We want the strain along [0001] under uniaxial stress at which Ti2Si3C5 (P3m1) has a volume per atom of 11.33 Å³, within 0.01 Å³. The calculations for this are done with PBEsol in VASP. Only the settings -1, -0.5, 0, +0.5 and +1 % can be used for the runs, so we have to pick from this list.

The first run, at +0.5 %, gives 11.36 Å³. The value so far is too high. Since stretching a crystal usually gives it more volume, the next run uses 0 %, and it gives 11.33 Å³. Good, that lies within the tolerance of the target value. The search ends here.